We look for a surface energy of 3.947 J/m², within 0.080 J/m², among 13 films with (100) faces that contain molybdenum. Each candidate gets its own r2SCAN calculation in the unnamed code.

We start from earlier calculations of the mean nearest-neighbour distance. The table gives it for every candidate.

| candidate | crystal structure | film | mean nearest-neighbour distance (Å) |
|---|---|---|---|
| NbW2Mo3(100) | C2/m | 19.0 Å | 2.6929 |
| Ti2MoGe2(100) | P4/mbm | 13.2 Å | 2.5597 |
| Ti2Mo2CN(100) | I-4m2 | 6.4 Å | 2.0070 |
| TiMoN(100) | Imma | 6.2 Å | 2.0130 |
| Nb2Mo3(100) | C2/m | 13.0 Å | 2.6393 |
| MoSiGe(100) | I4mm | 11.5 Å | 2.5896 |
| Al3Ru4Mo(100) | I4/mmm | 6.4 Å | 2.5610 |
| WMo5(100) | P2/m | 8.1 Å | 2.5729 |
| TiMo8(100) | I4/mmm | 9.4 Å | 2.6095 |
| Ti3MoSi2C6(100) | C2 | 4.8 Å | 1.8643 |
| TaMoO4(100) | Cmmm | 10.4 Å | 1.9619 |
| NbMo5(100) | P2/m | 11.0 Å | 2.6083 |
| Ni4Mo(100) | I4/m | 5.7 Å | 2.3971 |

We rely on a trend seen in films with (100) faces that contain molybdenum. There, the surface energy is mostly higher when the mean nearest-neighbour distance is larger. The trend applies only to films with (100) faces that contain molybdenum. The first candidate is NbMo5(100). Its surface energy comes out at 3.291 J/m². This is too low. The next candidate should have a larger mean nearest-neighbour distance. NbW2Mo3(100), at 2.6929 Å, gives 3.908 J/m². This is within the tolerance. The search is complete.